**Finding the pressure that gives Si2CO6 (C2) a chosen band gap**

The aim is a band gap of 8.365 eV for Si2CO6 (C2), within 0.030 eV, and the setting to vary is the pressure. Each run is an HSE06@PBE calculation in GPAW 26.7.0. The geometries used here come from an earlier relaxation with PBEsol, which is a different method. For this question I work with the settings 0, 2.5, 5 and 10 GPa only, because those are the ones at which a run can be done.

The first run, at 0 GPa, gives 8.239 eV. My first run used a setting at one end of the range, and the value came out too low. That leaves settings on one side only, so I try 2.5 GPa next, which gives 8.384 eV. With 8.384 eV at 2.5 GPa, I have reached 8.365 eV within the tolerance, after two runs in total.